## Strain along the line at right angles to a shortest lattice vector under uniaxial stress required for a target mean nearest-neighbour distance in WMoTe4 (single layer)

The question addressed is at which strain along the line at right angles to a shortest lattice vector under uniaxial stress the mean nearest-neighbour distance of WMoTe4 (single layer) comes to 2.7225 Å, within 0.0010 Å. It is answered with Stillinger-Weber calculations in LAMMPS 22 Jul 2025. Runs are possible only at the following settings: -1.5, -0.75, 0, +0.75 and +1.5 %.

The first run, at −1.5 %, gives 2.7147 Å.

The value obtained so far is too low. Since stretching a crystal usually moves its atoms apart, −0.75 % was run next, and 2.7224 Å was obtained.

The target of 2.7225 Å is thereby met within the tolerance. No further runs are needed.